Finding the share of Ge replaced by Sn at which ZnGeO3 (Ibam) reaches a target lattice parameter c

To answer at which share of Ge replaced by Sn the lattice parameter c of ZnGeO3 (Ibam) reaches 5.992 Å within 0.010 Å, runs with PBE in VASP 6.6.1 are carried out. Within this work, runs are possible at 0, 25, 50, 75 and 100 % and at no other settings.

Starting at 50 %, the calculation gives 5.898 Å. This is too low, and a single run does not show which way to go, so a second run is made at 100 %. It gives 5.998 Å.

This meets the target: at 100 %, the result is 5.998 Å, reached after two runs. Between the runs, interpolation places exactly 5.992 Å at about 97.0 %.